# Search among films that contain arsenic for a specified electron affinity

This section searches 9 films that contain arsenic for one with an electron affinity of 4.02 eV within 0.02 eV. Each candidate's electron affinity is calculated in turn with LDA, using SIESTA. Structural relaxation was carried out separately, with PBE, before the present calculations were run. The candidates and their band gap, as obtained in earlier calculations, are tabulated below.

```
candidate           crystal structure    film  band gap (eV)
Ga5SbAs2P2(11-20)                 R3m   4.1 Å           1.56
AlGa2As3(11-20)                  P3m1  10.2 Å           0.83
AlGa2In2As5(11-20)                R3m   6.3 Å           0.45
Al2Ga3As5(100)                   Imm2   8.1 Å           1.13
GaIn2As3(11-20)                  P3m1   8.5 Å           0.87
GaInAs2(11-20)                    R3m   8.4 Å           0.92
Y4CdAs4S(11-20)                   R3m   9.0 Å           1.07
In4AsP2N(11-20)                   R3m   4.1 Å           1.57
Al6SbAs4P(010)                     Cm  12.3 Å           0.86
```

For films that contain arsenic, previous results indicate that the electron affinity is mostly smaller where the band gap is larger, and the search makes use of this.

1. First to be calculated is Al6SbAs4P(010), with an electron affinity of 4.42 eV.
2. Since the result is above the target, Al2Ga3As5(100) is chosen next for its larger band gap of 1.13 eV. Its result is 4.10 eV.
3. With the value above the target, a candidate with a larger band gap is needed, and Ga5SbAs2P2(11-20) (1.56 eV) gives 3.86 eV.

On the basis of the search rule and the values obtained, the required band gap lies between 1.13 eV and 1.56 eV. None of the candidates not yet calculated has a band gap in this interval, and the search therefore stops here. The nearest value obtained was 4.10 eV, for Al2Ga3As5(100).